Setting the phonon-limited electron mobility at 300 K in the strained plane of ZnS (wurtzite) through the biaxial strain in the (0001) plane

For ZnS (wurtzite), the biaxial strain in the (0001) plane is sought at which the phonon-limited electron mobility at 300 K in the strained plane comes to 444 cm²/(V s) within 2 cm²/(V s). The runs use PBEsol in Quantum ESPRESSO. Mobilities combine HSE06 bands (VASP) with GGA electron–phonon couplings (Quantum ESPRESSO). Calculations are available only at the following settings: 0, +0.75, +1.5 and +2.25 %.

A first run is made at 0 %. It gives 450 cm²/(V s). Because the first setting lay at the limit of the range and the value came out too high, only one side is left to search. The run at +0.75 % gives 443 cm²/(V s). The target of 444 cm²/(V s) is thus met within the tolerance, and the search stops here.